**Formation energy as a selection criterion for crystals that contain lithium**

Among 10 crystals that contain lithium we look for a crystal whose formation energy is -1.1308 eV/atom to within 0.1000 eV/atom. Each candidate is calculated separately with SevenNet-l3i5, using SevenNet 0.13.0.

Values of volume per atom, known from earlier calculations, are as follows for each candidate.

| candidate | structure | volume per atom (Å³) |
|---|---|---|
| LiBi | R-3m | 24.59 |
| LiTi4CuS8 | F-43m | 18.32 |
| Li6NbAsO8 | P2 | 9.30 |
| Rb2LiOs2O6 | R-3 | 15.19 |
| BaLiScTeO6 | F-43m | 12.60 |
| Li2Lu | cubic Laves | 22.16 |
| Sr3LiNbO6 | R-3c | 14.59 |
| LiZr2AlO6 | Pmm2 | 13.33 |
| LiZn | Fd-3m | 14.68 |
| LiBiO3 | R-3c | 12.58 |

Earlier results for crystals that contain lithium show that those with a larger volume per atom mostly have a higher formation energy. This guides the choice of candidates.

1. We start with LiBi, which gives -0.3561 eV/atom.
2. This is too high, so a crystal with a smaller volume per atom is taken next: Li2Lu, with 22.16 Å³. It gives 0.1016 eV/atom.
3. The result for Li2Lu moved away from the target, contrary to the rule of thumb. The volume per atom is therefore not all that determines the result. The search continues. A candidate with a smaller volume per atom should bring the value down. The next one is Rb2LiOs2O6, whose volume per atom is 15.19 Å³, and it gives -1.2096 eV/atom.

Its result lies within the tolerance, so this is the crystal that was looked for.